Using PBE in Quantum ESPRESSO 7.5, I searched 9 crystals that contain strontium for an electronic permittivity of 4.311, within 0.100, one calculation at a time. I started from earlier calculations, which provide the minimum direct gap of every candidate, as listed below.

| candidate | structure | minimum direct gap (eV) |
|---|---|---|
| SrClF | P4/nmm | 5.95 |
| Sr2TiSnO6 | I4/m | 2.84 |
| SrCaF4 | P4/mmm | 6.84 |
| Sr2AlSbO6 | Fm-3m | 1.84 |
| BaSrCl4 | P4/mmm | 5.15 |
| SrTiO3 | Amm2 | 2.58 |
| Sr3CaF8 | Pm-3m | 6.75 |
| CsSrF3 | cubic perovskite | 6.29 |
| SrTiO3 | Imma | 1.94 |

For crystals that contain strontium, earlier results show a clear tendency: a larger minimum direct gap mostly comes with a lower electronic permittivity. I let this guide the choice.

I started with SrTiO3 (Imma), which gives 6.294.

The value is too high, so the next candidate has a larger minimum direct gap: BaSrCl4, at 5.15 eV, giving 2.885.

Since the value is too low, I chose Sr2TiSnO6, with a minimum direct gap of 2.84 eV, which is smaller. The result is 5.000.

The window I ended up with runs from 2.84 eV to 5.15 eV. That is where the minimum direct gap of the crystal I wanted ought to fall, given the rule I followed and the numbers from three runs. But none of the candidates I had yet to try has a minimum direct gap inside it. The closest was Sr2TiSnO6, at 5.000.